We determine, with HSE06 calculations in VASP, the pressure that brings the lattice parameter b of GaInAsP (Pmm2) to 4.068 Å within 0.002 Å. The available settings are limited to 0, 0.5, 1 and 2 GPa.

We start at 0 GPa, which gives 4.086 Å. It is known that pressure usually shortens the lattice parameters. With the value so far too high, the search moves to 0.5 GPa, which yields 4.079 Å. Drawing a straight line through the last two results gives about 1.29 GPa for the target. We use 1 GPa, the nearest available setting, and obtain 4.067 Å. This run is within the tolerance, and the search concludes after three runs.